### Search over biaxial strain in the (0001) plane for the mean nearest-neighbour distance of Hf5CN4 (R-3m)

For Hf5CN4 (R-3m), the biaxial strain in the (0001) plane is sought at which the mean nearest-neighbour distance equals 2.267 Å to within 0.001 Å. The runs are done with PBEsol in VASP 6.6.1. Runs are available only at 0, +1, +2 and +3 %.

At 0 %, the first result is 2.248 Å. So far the value was too low. The next setting, +2 %, lies on the side indicated by the fact that stretching a crystal usually moves its atoms apart. Its result was 2.267 Å. The target of 2.267 Å is met within the tolerance, and the search is complete.